Which of 11 crystals of four elements reaches an effective hole mass of 1.8 mₑ, within 0.1 mₑ? Candidates are calculated one after another with SCAN in VASP. Earlier calculations provide the following band gaps for the candidates.

```
candidate,band gap (eV)
Mg4HfSiO8 (F-43m),5.183
KGaSiO4 (P6_3),4.582
Ag2PtI3Br (Amm2),0.402
Sr2ZrHfO6 (Fm-3m),4.053
Ba2TiPbO6 (P4/mmm),1.045
La2YAlO6 (P3m1),3.225
RbPbI2Br (P4/mmm),1.552
LuScAl2S6 (P2_1/c),1.235
LaLuTa2O8 (P2),4.482
Sr2ZrPbO6 (Fm-3m),2.913
SrAlSnH (P3m1),0.773
```

For crystals of four elements, earlier results link a larger band gap to a larger effective hole mass in most cases. This trend guides which candidate comes next.

Candidate one, RbPbI2Br, yields 0.1 mₑ. The value is too low. Sr2ZrHfO6, whose band gap is larger at 4.053 eV, gives 1.3 mₑ. The last two results, joined by a straight line, point to a band gap of about 5.095 eV. Next is Mg4HfSiO8 (5.183 eV): 2.7 mₑ. Estimating linearly, the target corresponds to a band gap of about 4.457 eV. LaLuTa2O8, at 4.482 eV, is run next and gives 2.5 mₑ. The search rule, applied to the data collected, narrows the required band gap to between 4.053 eV and 4.482 eV. None of the candidates still untested lies inside these limits. Sr2ZrHfO6 came closest, with 1.3 mₑ. The search is therefore stopped without a crystal that meets the target of 1.8 mₑ.